**Searching among crystals that contain aluminium for a target elastic constant C11**

Out of 11 crystals that contain aluminium, I looked for one with an elastic constant C11 of 167.4 GPa, within 10.0 GPa. Each candidate was calculated in turn using MACE-MPA-0 in MACE.

For each of the candidates, the formation energy is known from previous calculations. These values are given below.

```
candidate,formation energy (eV/atom)
RbHf2AlO6 (P4/mmm),-3.0709
Al4SbAs3 (P-43m),-0.3796
AlCo (CsCl type),-0.6073
AlGa4As5 (I-4),-0.3796
AlInC3N6 (R3c),-0.2838
AlCo4W (F-43m),-0.0674
Al4GaP5 (I-4m2),-0.5924
LaAl3O6 (R3),-3.1682
LiLu4AlS8 (F-43m),-1.8055
AlSbAsN (P3m1),-0.0493
TiAl3O6 (R3),-3.0682
```

For crystals that contain aluminium, earlier results suggest that a higher formation energy usually goes with a lower elastic constant C11. This trend helped to decide which candidate to try next.

1. The first candidate is Al4SbAs3, and its elastic constant C11 comes out as 94.4 GPa.
2. The value is below the target, so the next candidate has a lower formation energy. This is Al4GaP5 (−0.5924 eV/atom), which gives 162.1 GPa.

The result is within the tolerance of the target, which means this is the crystal being looked for. The search took two runs.